# Exercise: the lattice parameter c of MgZnO2 (P3m1) as a function of the pressure

Problem: at which pressure does the lattice parameter c of MgZnO2 (P3m1) reach 5.00 Å, within 0.03 Å? We answer this with PET-OMAD-S calculations in UPET. Calculations are available only at the following settings: 0, 4, 8 and 16 GPa.

Starting at 0 GPa, the calculation yields 5.13 Å. So far the result is too high. We know that pressure usually shortens the lattice parameters. Following that, the next run uses 4 GPa and yields 5.06 Å. Next, a straight line through the two latest points suggests about 7.4 GPa. The nearest available choice, 8 GPa, yields 4.99 Å. Since this result is within the tolerance of the target, no further run is needed.

For reference, all runs from this exercise are collected here in the order they were carried out.

| pressure (GPa) | c (Å) |
|---|---|
| 0 | 5.13 |
| 4 | 5.06 |
| 8 | 4.99 |